**Finding the biaxial strain in the (001) plane that gives PbO (P4/nmm) its target mean nearest-neighbour distance**

For PbO (P4/nmm), we are looking for the biaxial strain in the (001) plane that gives a mean nearest-neighbour distance of 2.3266 Å within 0.0007 Å. Each run is a PET-OMat-S+D3(BJ) calculation in UPET 0.3.1. We can carry out the calculations at -1.5, -1, -0.5 and 0 %, and at no other settings.

The first run, at 0 %, gives 2.3410 Å. Our current value is too high, and stretching a crystal usually moves its atoms apart. That tells us which side to search, so the next setting was -1 %, giving 2.3314 Å. The linear estimate from the two most recent runs is about -1.50 %, so we went to the nearest available setting, -1.5 %. That gives 2.3266 Å. That is within the tolerance, so the search ends here after three runs.